Goal: find the pressure at which LaZn2 (P6/mmm) has a lattice parameter c of 3.39 Å within 0.01 Å, using PBEsol calculations in VASP. Sampling is restricted to 0, 1, 2, 3 and 4 GPa, with nothing in between.

With 0 GPa as the starting point, the value is 3.50 Å. So far the result is too high. Because pressure usually shortens the lattice parameters, the search turns to 2 GPa. The run there gives 3.42 Å. A straight line through the last two runs reaches the target at about 2.7 GPa. The nearest available setting, 3 GPa, gives 3.39 Å. The target of 3.39 Å is met within the tolerance, and the search is complete after three runs.